At which biaxial strain in the (001) plane does the in-plane stress of SiGeO4 (Cmmm) come to -3.239 GPa, within 0.600 GPa? I tried to answer this with PBE calculations in GPAW. Only the following settings could be computed: -1.5, -0.75, +0.75 and +1.5 %.

I started at -1.5 % and got -6.644 GPa. So far the value was too low. It is well established that more stretching needs more tensile stress, so the next setting to try was -0.75 %, and it gave -3.162 GPa. Since this is within the tolerance, there was no need for another run.